Which of 11 crystals that contain chromium has a volume per atom of 11.34 Å³, within 0.20 Å³? The volume per atom is calculated with SevenNet-0 in SevenNet 0.13.0, one candidate at a time. The table gives the known mean atomic mass for every candidate.

```
candidate   structure  mean atomic mass (u)
Hf2Nb2CrN5        R3m                  66.5
CrWSi2Ge2        Amm2                  72.9
CrMoN2           Pmm2                  44.0
Ta3NbCr2C6         P3                  67.7
Sr2CrO4        I4/mmm                  41.6
Cr3Si           Pm-3n                  46.0
ZrCrCN            R3m                  42.3
CrMoN2           R-3m                  44.0
ZnCrAlFe         P4mm                  50.1
ZrNbCrN3         I4mm                  46.4
VCrB2            C2/m                  31.1
```

The choice is guided by earlier results for crystals that contain chromium: a higher mean atomic mass mostly means a larger volume per atom.

1. The first candidate is CrMoN2 (Pmm2), with a volume per atom of 9.44 Å³.
2. Too low, hence Hf2Nb2CrN5, with mean atomic mass 66.5 u, which is higher. It gives 10.93 Å³.
3. A straight line through the last two results puts the target at a mean atomic mass of about 72.7 u. Nearest among those left is CrWSi2Ge2 (72.9 u), which gives 13.83 Å³.
4. The last two results, joined by a straight line, point to a mean atomic mass near 67.4 u. Ta3NbCr2C6, at 67.7 u, comes nearest and gives 11.35 Å³.

So this crystal is the one sought.